# Biaxial strain in the (0001) plane as a handle on the strain normal to the plane of V2AlC (P6_3/mmc)

Let's find, for V2AlC (P6_3/mmc), the biaxial strain in the (0001) plane at which the strain normal to the plane is -1.3 %, allowing 0.1 % either way. The calculations are done with PBE in VASP. The runs available to us cover -2, -1, +1 and +2 %, and nothing in between.

The first run, at -1 %, gives 0.6 %. So far the result is too high. We know that a crystal that is stretched in a plane usually gets thinner across it. That points us to +1 %, which comes out at -0.6 %.

Put a straight line through the last two results and it crosses the target around +2.2 %. The closest setting on offer is +2 %, which gives -1.3 %. And that does it. At +2 % the value is -1.3 %, close enough to -1.3 %, and it took three runs.

All the runs just described are collected below, in the order they were carried out.

| strain (%) | normal strain (%) |
|---|---|
| -1 | 0.6 |
| 1 | -0.6 |
| 2 | -1.3 |